# Biaxial strain in the (10-10) plane needed for a chosen maximum zone-centre phonon frequency without LO shift in GaInN2 (P3m1)

At which biaxial strain in the (10-10) plane does the maximum zone-centre phonon frequency without LO shift of GaInN2 (P3m1) reach 609.21 cm⁻¹, within 1.00 cm⁻¹? Calculations with PBE in VASP 6.6.1 are used to find out. The available settings are limited to 0, +0.5, +1 and +1.5 %.

We start at 0 %, which gives 619.28 cm⁻¹.

Run one used an extreme setting, and its value was too high. That leaves settings on one side only, and +1 % comes next, giving 606.16 cm⁻¹.

Since the target falls between the results at 0 % and +1 %, we try +0.5 %, which lies in between. The result is 612.84 cm⁻¹.

The search ends without a match. The target of 609.21 cm⁻¹ falls between the results for the neighbouring settings +0.5 % and +1 %, and both miss the tolerance. +1 % comes closest with 606.16 cm⁻¹. Interpolating linearly puts the target at roughly +0.77 %.